Among 9 crystals of space group Amm2, I looked for one with a minimum optical phonon frequency of 120.30 cm⁻¹, within 2.00 cm⁻¹, calculating one at a time with PET-OMat-S in UPET. Here is the bulk modulus for each candidate, taken from earlier calculations:

<table>
<tr><th>candidate</th><th>bulk modulus (GPa)</th></tr>
<tr><td>NiPtIr2Si4</td><td>200</td></tr>
<tr><td>TaW2MoP4</td><td>213</td></tr>
<tr><td>MgZnCd2Te4</td><td>36</td></tr>
<tr><td>Ni3Pd2RuSi3</td><td>197</td></tr>
<tr><td>NbMnB2</td><td>237</td></tr>
<tr><td>Co2Pd4Si3</td><td>178</td></tr>
<tr><td>Ni2CuAg3Sn2</td><td>101</td></tr>
<tr><td>Co5RhMo2</td><td>232</td></tr>
<tr><td>TaNb4P5</td><td>188</td></tr>
</table>

Earlier results for crystals of space group Amm2 show that those with a higher bulk modulus mostly have a higher minimum optical phonon frequency as well, so I used that to guide the choice.

The first candidate was Co2Pd4Si3, and its minimum optical phonon frequency came out as 82.69 cm⁻¹. With the result too low, TaW2MoP4 came next because of its higher bulk modulus (213 GPa). It gave 97.73 cm⁻¹. Too low, so I picked NbMnB2, whose bulk modulus of 237 GPa is higher. Its result was 228.24 cm⁻¹. The last two results, joined by a straight line, point to a bulk modulus of about 217 GPa. Among those left, Co5RhMo2 is closest with 232 GPa. Its result was 118.94 cm⁻¹. This one fits, and the search ended after four runs.